This study addressed the thickness of a film with (11-20) faces required for a minimum direct gap of 2.523 eV in MgZn2HgS4 (P3m1), within 0.040 eV. The minimum direct gap was calculated with PBEsol using SIESTA. Only the settings 3.9, 5.9, 7.8 and 9.8 Å were available for the calculations.

We started at 9.8 Å and obtained 2.036 eV.

An extreme setting was used first, and its result was too low. This left settings on one side only. Of these, 5.9 Å was calculated next, with a result of 2.508 eV.

The target of 2.523 eV was thus met within the tolerance, and no further runs were made.